### Searching crystals that contain vanadium for the desired transverse speed of sound

The aim here is to find which of 8 crystals that contain vanadium has a transverse speed of sound of 3.77 km/s within 0.09 km/s, calculating the transverse speed of sound with r2SCAN in the unnamed plane-wave code for one candidate at a time. For each candidate, the mean nearest-neighbour distance is already known from previous calculations and is shown below.

\begin{tabular}{lrr}
\hline
candidate & structure & mean nearest-neighbour distance (Å) \\
\hline
V6SnSb & Pm-3 & 2.51 \\
TaVC2 & P4/mmm & 2.16 \\
VCrB4 & Pmma & 1.90 \\
V6CoRh & Pm-3 & 2.38 \\
VN & rock salt & 2.05 \\
VFeSb & half-Heusler & 2.49 \\
Nb5VNi2 & P-4m2 & 2.56 \\
VMoC & P3m1 & 2.05 \\
\hline
\end{tabular}

Earlier results for crystals that contain vanadium show that those with a larger mean nearest-neighbour distance mostly have a lower transverse speed of sound, and this guided the choice of candidates.

For V6SnSb, the first candidate, the calculated transverse speed of sound is 2.86 km/s. Since the result lies below the target, the next candidate has a smaller mean nearest-neighbour distance. It is V6CoRh, at 2.38 Å, and it gives 3.93 km/s. To bring the value down, the search moves to a larger mean nearest-neighbour distance and takes VFeSb (2.49 Å), which gives 2.93 km/s. Taken together, the results so far and the rule guiding the search place the sought crystal at a mean nearest-neighbour distance between 2.38 Å and 2.49 Å. None of the untried candidates falls in that interval, so the search ends here without a match. The nearest result was that of V6CoRh, at 3.93 km/s.